## Finding the thickness of a film with (10-10) faces that gives V2AlC (P6_3/mmc) a chosen work function

At which thickness of a film with (10-10) faces does the work function of V2AlC (P6_3/mmc) reach 4.010 eV, within 0.020 eV? This section answers the question with PBE calculations in VASP 6.6.1. Keep in mind that the settings are fixed in advance. Only 5, 7.6, 10.1 and 12.6 Å can be used.

As a starting point, we take 5 Å. The result is 4.278 eV. The first run used a setting at one end of the range, and its value came out too high. Only settings on one side remain, so the next run uses 10.1 Å. It gives 3.877 eV.

One result at 5 Å and one at 10.1 Å enclose the target. The next step is 7.6 Å, between them, with a result of 4.016 eV. Since this is close enough to 4.010 eV, the search is complete.